We ask at which biaxial strain in the (0001) plane the maximum atomic spin moment of VMnB2O6 (R-3) reaches 3.838 μB, within 0.008 μB, and answer with PBE calculations in the unnamed plane-wave code. Runs are available at -1.6, -0.8, 0, +0.8 and +1.6 % and at no other setting.

Our first run uses -1.6 % and returns 3.802 μB.

Because the first run sits at an extreme setting and falls short of the target, every remaining candidate lies on one side of it. The next run uses 0 % and yields 3.884 μB.

From the last two runs, a linear estimate puts the target at about -0.90 %. The run at -0.8 %, the nearest available setting, returns 3.842 μB.

That meets the target of 3.838 μB within the tolerance, and the search stops after three runs.